Setting the bulk modulus of Si5Sn3 (Pm) by share of Sn replaced by Ge

For Si5Sn3 (Pm), we look for the share of Sn replaced by Ge that brings the bulk modulus to 72 GPa, to within 1 GPa, using PBE calculations in VASP 6.6.1. For this, the options are 0, 33.3, 66.7 and 100 %, with nothing outside that list.

Run one is at 0 % and comes out at 62 GPa. Run one used an extreme setting, and its value was too low. That leaves settings on one side only, and 66.7 % comes next, giving 72 GPa. That falls within tolerance, which finishes the search in two runs.